Target surface energy among films that contain chromium

The aim is to find a crystal among 13 films that contain chromium whose surface energy is 0.31 J/m², accurate to 0.03 J/m². Candidates are run one at a time with PBE in Quantum ESPRESSO.

Earlier calculations provide the mean nearest-neighbour distance for every candidate, shown here.

```json
[
  {"candidate": "CrCoIrPb(110)", "crystal structure": "F-43m", "film": "4.5 Å", "mean nearest-neighbour distance (Å)": 2.38},
  {"candidate": "ZrTiCrN3(010)", "crystal structure": "Imm2", "film": "8.8 Å", "mean nearest-neighbour distance (Å)": 2.09},
  {"candidate": "CrAgS2(11-20)", "crystal structure": "R3m", "film": "3.5 Å", "mean nearest-neighbour distance (Å)": 2.32},
  {"candidate": "TiCrN2(110)", "crystal structure": "P4/mmm", "film": "6.3 Å", "mean nearest-neighbour distance (Å)": 2.06},
  {"candidate": "Rb2KCrF6(110)", "crystal structure": "Fm-3m", "film": "9.5 Å", "mean nearest-neighbour distance (Å)": 2.19},
  {"candidate": "VCrO4(110)", "crystal structure": "Cmcm", "film": "9.3 Å", "mean nearest-neighbour distance (Å)": 1.74},
  {"candidate": "Cr3Se4(110)", "crystal structure": "C2/m", "film": "10.5 Å", "mean nearest-neighbour distance (Å)": 2.49},
  {"candidate": "CrSb(10-10)", "crystal structure": "NiAs type", "film": "13.9 Å", "mean nearest-neighbour distance (Å)": 2.73},
  {"candidate": "NbCrO4(110)", "crystal structure": "I4_1md", "film": "7.0 Å", "mean nearest-neighbour distance (Å)": 1.91},
  {"candidate": "Cr3S4(001)", "crystal structure": "C2/m", "film": "16.2 Å", "mean nearest-neighbour distance (Å)": 2.32},
  {"candidate": "Ti2CrN3(010)", "crystal structure": "Immm", "film": "6.3 Å", "mean nearest-neighbour distance (Å)": 2.05},
  {"candidate": "CrSi(11-20)", "crystal structure": "P6_3/mmc", "film": "8.3 Å", "mean nearest-neighbour distance (Å)": 2.33},
  {"candidate": "CrTe(001)", "crystal structure": "rock salt", "film": "8.6 Å", "mean nearest-neighbour distance (Å)": 2.81}
]
```

Previous results for films that contain chromium point to a trend: a larger mean nearest-neighbour distance mostly comes with a lower surface energy. The search follows this trend. Starting with Cr3Se4(110), the result is 0.54 J/m². The result is too high. Choosing a larger mean nearest-neighbour distance, we take CrSb(10-10), whose mean nearest-neighbour distance is 2.73 Å, and get 0.91 J/m². For CrSb(10-10), the result moves away from the target, which the rule of thumb did not lead us to expect. Other factors besides the mean nearest-neighbour distance must play a part, so the search goes on. Since the value is too high, a crystal with a larger mean nearest-neighbour distance comes next. That is CrTe(001), at 2.81 Å, and it yields 0.31 J/m². This crystal is the one sought, which ends the search after three runs.